The band gap of SiO2 (P6_322) as a function of biaxial strain in the (11-20) plane

Using r2SCAN in the unnamed code, we search for the biaxial strain in the (11-20) plane that gives SiO2 (P6_322) a band gap of 6.253 eV, within 0.006 eV. Only the settings -1.5, -0.75, 0, +0.75 and +1.5 % were available for the calculations.

Starting with 0 %, we get 6.175 eV. This is too low, but a single point does not show the direction, so we make a second run at -1.5 %. The result is 6.251 eV. Since the result now agrees with the target within the tolerance, no further runs are needed.